Screening films with (010) faces for a target electron affinity

Sequential PBE calculations in GPAW are used to identify, among 11 films with (010) faces, a crystal with an electron affinity of 3.6 eV within 0.1 eV. All structures had been relaxed with LDA prior to these calculations. Previously calculated band gaps for all candidates are as follows.

| candidate | crystal structure | film | band gap (eV) |
|---|---|---|---|
| HfSiO4(010) | Cmmm | 12.9 Å | 1.686 |
| ZrHfO4(010) | Pc | 15.0 Å | 3.538 |
| GaIn2AsP2(010) | Imm2 | 6.1 Å | 0.397 |
| Ge2Sb2Se5(010) | Cm | 11.2 Å | 0.515 |
| ZnCd2Te2Se(010) | Imm2 | 8.7 Å | 1.310 |
| Al2Ga3P5(010) | Cm | 5.7 Å | 0.415 |
| Si2N2O(010) | Cmc2_1 | 8.2 Å | 3.210 |
| GaAl3As4(010) | Cm | 9.9 Å | 1.470 |
| Ta2O5(010) | Cmmm | 6.5 Å | 2.000 |
| Mg2CdHg2Te3S2(010) | Cm | 8.7 Å | 1.692 |
| ZnCdSb3I(010) | Cc | 15.0 Å | 0.432 |

Among films with (010) faces, previous calculations indicate that those with a larger band gap mostly have a smaller electron affinity, which is used to select the next candidate.

The first calculation, for ZnCdSb3I(010), yields 4.2 eV.

Since the result is too high, the next candidate has a larger band gap. ZnCd2Te2Se(010), with 1.310 eV, gives 3.8 eV.

Assuming a straight line through the last two results, the target lies at a band gap of about 1.749 eV. Mg2CdHg2Te3S2(010) (1.692 eV) is closest and yields 3.9 eV.

The value for Mg2CdHg2Te3S2(010) does not follow the expected dependence on band gap. The search proceeds with the remaining candidates. The next candidate, Si2N2O(010), has a larger band gap of 3.210 eV, chosen because the last result was too high. Its result is 3.1 eV.

The last two points, taken as linear, give a band gap of about 2.261 eV for the target. The nearest remaining candidate, Ta2O5(010) with 2.000 eV, gives 3.6 eV.

As this result lies within tolerance of the target value, this crystal is the one sought.